The task is to find the biaxial strain in the (10-10) plane at which GaP (R-3m) has a mean nearest-neighbour distance of 2.300 Å, to within 0.001 Å. Each run uses PBE in VASP. Runs can only be done at -2.4, -1.6, -0.8 and 0 %. Nothing in between is available.

At 0 %, the first calculation yields 2.310 Å. The value so far is too high. Since stretching a crystal usually moves its atoms apart, the next run moves to -1.6 %, which gives 2.290 Å.

Joining the last two results by a straight line gives about -0.80 % for the target. At -0.8 %, the nearest setting, the result is 2.300 Å. This lies within the tolerance, and the search ends.

Each run described in this section is given in the table, ordered by when it was made.

| strain (%) | mean nearest-neighbour distance (Å) |
|---|---|
| 0 | 2.310 |
| -1.6 | 2.290 |
| -0.8 | 2.300 |